This section searches for the share of As replaced by P that gives CaAs3 (C2/m) a volume per atom of 21.39 Å³, with a tolerance of 0.20 Å³. All runs use r2SCAN, as implemented in VASP. The available settings are limited to 0, 16.7, 66.7, 83.3 and 100 %.

The search begins at 83.3 %, with a result of 20.80 Å³. This falls short of the target. A second run at 16.7 % is needed to find the direction, and it gives 22.94 Å³. A straight line through the last two runs reaches the target at about 65 %. The nearest available setting is 66.7 %, which gives 21.35 Å³. The result lies within the tolerance, so the search stops here.